**Which share of Se replaced by S gives Bi4TeSe5 (C2/m) the wanted lattice parameter a**

Here is how I found the share of Se replaced by S at which Bi4TeSe5 (C2/m) has a lattice parameter a of 19.27 Å, to within 0.02 Å. All runs were done with PBE+D3 in CP2K. Runs are possible only at 0, 40, 60, 80 and 100 %, so that is the set of settings to choose from.

I started at 100 % and got 18.96 Å. Because the run at the end of the range already gave too low a value, the remaining candidates all lay on one side of it. Of those, 80 % was next, and it gave 19.22 Å. That step went the right way but not far enough, so I went further on to 40 %, which gave 19.49 Å. With the target somewhere between the results at 40 % and 80 %, I chose 60 %, between the two, and obtained 19.27 Å. Since this lies within the tolerance, the search was complete after four runs.

The runs I mentioned are gathered in the following table, in the same order as I ran them.

\begin{tabular}{lr}
\hline
share replaced (\%) & a (Å) \\
\hline
100 & 18.96 \\
80 & 19.22 \\
40 & 19.49 \\
60 & 19.27 \\
\hline
\end{tabular}